Calculations with PET-OMAD-S, carried out in UPET, are used to find the pressure at which ScB2 (P6/mmm) has a bulk modulus of 208.7 GPa, to within 4.0 GPa. At settings other than 0, 5, 10, 15 and 20 GPa, no runs could be done.

A first run is made at 20 GPa. It gives 257.6 GPa. The first run was made at one end of the available range of settings, and its value was too high. Only settings on one side therefore remain, and the next run, at 15 GPa, gives 234.2 GPa. A linear estimate from the last two results places the target near 9.6 GPa. The run is made at 10 GPa, the closest available setting, and yields 210.0 GPa. With this value the tolerance is met, and the search is complete.